Search for the pressure that gives GeO2 (rutile) a target mean nearest-neighbour distance

At which pressure does the mean nearest-neighbour distance of GeO2 (rutile) come to 1.866 Å, within 0.001 Å? Calculations with PBEsol, run in the unnamed code, are used to answer this. Only the settings 0, 5, 10 and 15 GPa can be used for runs.

The search begins at 15 GPa, which gives 1.862 Å.

The value so far is too low. Since pressure usually brings the atoms closer together, 10 GPa was run next. It gave 1.869 Å. No available setting satisfies the tolerance. 10 GPa and 15 GPa are neighbours whose results enclose 1.866 Å, but neither is close enough. 10 GPa is the closest, with 1.869 Å. Linear interpolation between them gives about 12.1 GPa.